The aim is to find, among 13 crystals of space group C2/m, one with a formation energy of −1.6472 eV/atom (tolerance 0.1000 eV/atom). Each candidate is calculated in turn with MACE-MPA-0 in MACE 0.3.16.

From earlier calculations, the candidates have the following mean nearest-neighbour distances:

| candidate | mean nearest-neighbour distance (Å) |
|---|---|
| LaY5Ta2O14 | 2.111 |
| KTlPb2I6 | 3.319 |
| TiRuSb2O6 | 2.017 |
| In3Cu5O4 | 2.001 |
| Mg6ZnGeSe8 | 2.745 |
| Al4Ir3 | 2.521 |
| Ba2Cu2O3 | 2.018 |
| ZrPtSn2Se8 | 2.619 |
| Bi4AsBrO4 | 2.456 |
| VMnSi4 | 2.489 |
| LaLuSc2Al4O12 | 1.929 |
| Ti4CN3 | 2.115 |
| Zr4CN3 | 2.307 |

For crystals of space group C2/m, earlier results mostly pair a larger mean nearest-neighbour distance with a higher formation energy, and this guides the search.

For LaLuSc2Al4O12, the first candidate, the result is −3.3559 eV/atom.

Since the value is too low, we pick ZrPtSn2Se8 with its larger mean nearest-neighbour distance (2.619 Å) and obtain −0.5623 eV/atom.

A linear estimate from the last two results points to a mean nearest-neighbour distance near 2.351 Å, so we take Zr4CN3 (2.307 Å), the nearest remaining, and get −1.4872 eV/atom.

From a straight line through the last two points, the mean nearest-neighbour distance should be near 2.253 Å. We choose Ti4CN3, with 2.115 Å, and obtain −1.5903 eV/atom.

That matches −1.6472 eV/atom within tolerance, and this crystal is the one looked for, found after four runs.